**Finding the strain along [100] under uniaxial stress that gives In2TeSe (Cm) a set band gap**

VASP calculations with PBE+D3(BJ) guide the search. The target is a band gap of 0.320 eV for In2TeSe (Cm), within 0.008 eV. We vary the strain along [100] under uniaxial stress. We can run the calculation only at -2.4, -1.6, -0.8 and 0 %.

The search starts at -1.6 %, with a result of 0.295 eV. Too low. To find the direction we need a second point. At -0.8 % the result is 0.253 eV. The linear estimate from the last two runs is about -2.08 %. The nearest setting we can use is -2.4 %. The result is 0.336 eV. The search ends without a match. Results for -2.4 % and -1.6 % bracket the target of 0.320 eV, but both miss the tolerance. We report -2.4 % as the closest, at 0.336 eV. Linear interpolation puts the target near -2.09 %.